So for GaP (zinc blende), we're looking for the strain along [110] under uniaxial stress where the minimum direct gap comes out at 2.35 eV, within 0.02 eV. The runs are HSE06@PBE, done in GPAW. The geometries here were relaxed with PBEsol first. These calculations used them as they were. Runs are possible at 0, +1.5, +3 and +4.5 %. That's the full list.

At 0 %, the result is 2.80 eV. That's our starting point. Too high at the extreme setting. So we can drop that end and look only the other way. +1.5 % is next. The result is 2.66 eV. The straight line through the last two results reaches the target near +4.8 %. So next is +4.5 %, the closest we have. That gives 2.35 eV. That is inside the tolerance. We end the search after three runs.